The question: which of 11 crystals that contain chlorine has an effective hole mass of 1.412 mₑ, within 0.050 mₑ? The effective hole mass is calculated with rev-vdW-DF2 in CP2K 2026.2, for one candidate at a time.

We start from known values. Earlier calculations give the minimum direct gap listed here for each candidate.

```
candidate    structure  minimum direct gap (eV)
PbBrCl            Cmmm                    2.863
Rb2Sr2I3Cl3       Pmmm                    3.480
CsRbTlBiCl6      F-43m                    1.872
SnBrCl            Cmmm                    2.062
KNaCl2           P-3m1                    4.860
HgCl            I4/mmm                    2.734
Sr2H2BrCl         P4mm                    3.937
CsRbTlSbCl6      F-43m                    1.347
K2CuAsCl6        Fm-3m                    1.479
Ga2PCl           P-6m2                    0.652
Li5PS4Cl2         Amm2                    2.629
```

Earlier work on crystals that contain chlorine helps here. In those crystals, the effective hole mass mostly rises as the minimum direct gap rises. So we pick candidates accordingly.

Start with CsRbTlBiCl6. The calculated effective hole mass is 0.192 mₑ. A larger minimum direct gap should bring the value up. So we try KNaCl2, at 4.860 eV. The result is 1.399 mₑ. That is the crystal we wanted. It took two runs.